**Target formation energy: a search over crystals of space group I4_1md**

Calculations with PBEsol in GPAW are run on 10 crystals of space group I4_1md, one after the other, until one has a formation energy of -2.741 eV/atom within 0.070 eV/atom.

We already have the mean atomic mass for every candidate, as follows.

| candidate | mean atomic mass (u) |
|---|---|
| TiVO4 | 27.13 |
| ZrRuO4 | 42.72 |
| V2TeO2 | 52.30 |
| V2SeO2 | 42.57 |
| NbNO | 40.97 |
| NbN | 53.46 |
| TiMoN | 52.61 |
| HfSiO4 | 45.10 |
| NbP | 61.94 |
| NbAs | 83.91 |

Earlier data on crystals of space group I4_1md show a trend. A higher mean atomic mass mostly comes with a higher formation energy.

A first calculation on NbAs gives -0.754 eV/atom. Too high. Next is ZrRuO4, whose mean atomic mass is lower at 42.72 u. The result is -2.180 eV/atom. To bring the value down, a crystal with a lower mean atomic mass is chosen. This is NbNO (40.97 u), which gives -1.779 eV/atom. This goes against the rule of thumb: NbNO moved the value away from the target. So the mean atomic mass alone does not decide it. We continue. To bring the value down, a crystal with a lower mean atomic mass is chosen. This is TiVO4 (27.13 u), which gives -2.713 eV/atom. That is within the tolerance, so this crystal is the one sought. The search took four runs.